Finding a target mean nearest-neighbour distance among crystals that contain molybdenum

This search covers 11 crystals that contain molybdenum. The target is a mean nearest-neighbour distance of 1.9003 Å, within 0.0300 Å. We run r2SCAN in the unnamed code for one candidate at a time.

For every candidate, the mean atomic mass is known in advance. Here it is.

```
candidate,structure,mean atomic mass (u)
TiTaMo4,Cmmm,102.10
TaMo3N4,P-3m1,65.60
VMo2N3,Cmc2_1,47.48
WMoN,Imma,97.93
InMo,CsCl type,105.38
Ti6TaCu4Mo,I4/mmm,68.19
CsScMo2O8,P-3m1,41.48
HfTi2MoN4,P4mm,53.28
BaMo3Se3,P6_3/m,94.58
WMo3,P4/mmm,117.92
Zr2NbMo3N6,P3m1,53.94
```

Earlier results for crystals that contain molybdenum show a pattern. Those with a higher mean atomic mass mostly have a larger mean nearest-neighbour distance. This guides our choice.

First we calculate Zr2NbMo3N6. Its mean nearest-neighbour distance is 2.1767 Å.

This is too high. So we pick a crystal with a lower mean atomic mass: CsScMo2O8, with 41.48 u. It gives 1.9095 Å.

This value is close enough to 1.9003 Å. We have found our crystal.